Which of 14 crystals of space group I4/mmm has a density of 10.81 g/cm³, within 0.30 g/cm³? The density is calculated for one candidate at a time with PBE in GPAW.

Known values of mean atomic mass for the candidates are as follows.

| candidate | mean atomic mass (u) |
|---|---|
| Sc3InN4 | 38.21 |
| CaFe2P2 | 42.74 |
| TiBe12 | 12.00 |
| CsZr2P2 | 75.46 |
| YPd2Si2 | 71.58 |
| Si2Sn | 58.29 |
| NbGe2 | 79.39 |
| CaC2 | 21.37 |
| LiTlRu2 | 103.36 |
| Al2Ga | 41.23 |
| LiCu2 | 44.68 |
| W2Mo | 154.54 |
| MoC2 | 39.99 |
| YAu2P2 | 108.96 |

In earlier results for crystals of space group I4/mmm, those with a higher mean atomic mass mostly showed a higher density. Candidates are chosen with this in mind.

For LiCu2, the first candidate, the density comes out as 5.88 g/cm³.

Since the value is too low, LiTlRu2 follows, with its higher mean atomic mass of 103.36 u. The result is 10.84 g/cm³.

The search ends here, as this crystal fulfils the requirement.